Finding among films with (001) faces that contain nickel a crystal with a target density of states near the Fermi level

We searched among 13 films with (001) faces that contain nickel for one with a density of states near the Fermi level of 2.0 states/eV per atom, within 0.1 states/eV per atom, calculating the density of states near the Fermi level of one candidate at a time with LDA in VASP. Each candidate's mean nearest-neighbour distance had been calculated earlier. The values were as follows.

| candidate | crystal structure | film | mean nearest-neighbour distance (Å) |
|---|---|---|---|
| NiSi(001) | Pnma | 8.2 Å | 2.2377 |
| MnNi2Cu(001) | – | 8 Å, Mn at the surface | 2.3782 |
| Ni3Sn4(001) | C2/m | 14.9 Å | 2.5232 |
| NiCu(001) | C2/m | 12.6 Å | 2.4063 |
| FeNi2Cu(001) | – | 8 Å, Fe at the surface | 2.3588 |
| VNi2(001) | Immm | 3.7 Å | 2.4663 |
| Ni2SiGe(001) | P2_1 | 13.7 Å | 2.2929 |
| Co2NiSi6(001) | Immm | 11.2 Å | 2.2799 |
| Ni2CuAg(001) | – | 8 Å, Ag at the surface | 2.4074 |
| Ni3CuPt2(001) | P2/m | 6.2 Å | 2.4906 |
| CoNiSi4(001) | C2/m | 19.2 Å | 2.2740 |
| Co3Ni2Si10(001) | C2/m | 8.0 Å | 2.2736 |
| CoNi2O3(001) | Immm | 8.9 Å | 1.9332 |

For films with (001) faces that contain nickel, earlier results indicated that a larger mean nearest-neighbour distance mostly went with a higher density of states near the Fermi level. We used this to choose among the candidates.

The first candidate was Ni3CuPt2(001), whose density of states near the Fermi level came out as 2.2 states/eV per atom. Since the last result was too high, a candidate with a smaller mean nearest-neighbour distance was taken. For VNi2(001) (2.4663 Å), 2.0 states/eV per atom was obtained. The result was within the tolerance of the target, which identified this crystal as the one sought.